### Searching among crystals that contain barium for a crystal with a prescribed volume per atom

In this protocol the volume per atom of 12 crystals that contain barium is calculated one crystal after the other with PBE in VASP 6.6.1 until one of them reaches 11.070 Å³ within 0.800 Å³. The table below gives the known mean atomic mass of all candidates.

```
candidate    structure  mean atomic mass (u)
Ba3Ti2SnO9          Cm                 51.36
Ba2SeO          P4/mmm                 92.41
BaNi2SiPb         I4mm                 98.00
BaPd2As2        P4/mmm                100.00
BaHfAl2O6       P4/mmm                 46.58
BaZr2GeO6         Pmm2                 48.84
Ba5Ge3H         I4/mcm                100.62
BaCdSn2O6           R3                 58.32
BaNiCu9P4         C2/m                 59.46
BaZn2             Imma                 89.36
BaPbSO5             Cm                 57.07
BaLi2MgP2O8        P-3                 26.10
```

For crystals that contain barium, earlier results indicate that a higher mean atomic mass mostly comes with a larger volume per atom, so the next candidate is picked accordingly.

As the first candidate we take Ba5Ge3H. Its volume per atom comes out at 33.818 Å³. To bring the value down toward the target, a crystal with a lower mean atomic mass is chosen next: BaLi2MgP2O8, at 26.10 u, which gives 11.510 Å³. This crystal thus meets the target within the tolerance, which concludes the search after two runs.